I search 12 crystals that contain germanium for a Debye temperature of 190 K, within 20 K, calculating each candidate in turn with LDA in the unnamed code. I start from the known mean atomic mass of the candidates, listed here.

```
candidate,structure,mean atomic mass (u)
Zn2Ge,antifluorite,67.8
WGe2,I4/mmm,109.7
Si3Ge,P2/m,39.2
GeSn3,P2/m,107.2
NbAlSiGeO8,I-4m2,29.0
CoNiPd2Ge4,Pm,77.6
PtGeAs,half-Heusler,114.2
GeSe,rock salt,75.8
MnCoRhGe,F-43m,72.4
Si7GeSnC7,R3m,29.5
WSiGe,Cmme,94.9
LuNbSiGeO8,I-4m2,41.4
```

Earlier results for crystals that contain germanium show that those with a higher mean atomic mass mostly have a smaller value of Debye temperature. I use this to choose the next candidate.

For NbAlSiGeO8, the first candidate, the Debye temperature comes out as 606 K. The result is above the target. Next is WSiGe, with a higher mean atomic mass of 94.9 u, which gives 541 K. Too high, so I move to a higher mean atomic mass and pick PtGeAs (114.2 u). The result is 207 K. That matches the target of 190 K within the tolerance, and I stop after three runs.